We want the strain along [111] under uniaxial stress that brings the mean nearest-neighbour distance of BeS (zinc blende) to 2.057 Å, with a tolerance of 0.002 Å. To find it, we run calculations with MS2 in VASP at several settings. For this exercise, a calculation can be done at -3, -1.5, 0, +1.5 and +3 %, but not in between or beyond these values.

The first run, at 0 %, gives 2.098 Å.

The value so far is too high. Since stretching a crystal usually moves its atoms apart, the next setting should be -3 %. It gives 2.058 Å.

We are within the tolerance now, and the search stops.